We run VASP with PBEsol on TiB2 (P6/mmm) and change the pressure until the Young's modulus lands on 623.40 GPa, within 2.00 GPa. Here the calculations cover 0, 2.5, 5 and 7.5 GPa and no other settings.

Our first try is at 0 GPa, and it comes out at 606.10 GPa.

Starting at an end of the range, we get a value that is too low. That leaves one direction to search in. 2.5 GPa comes next and gives 622.04 GPa.

That is within the tolerance, so we stop here after two runs.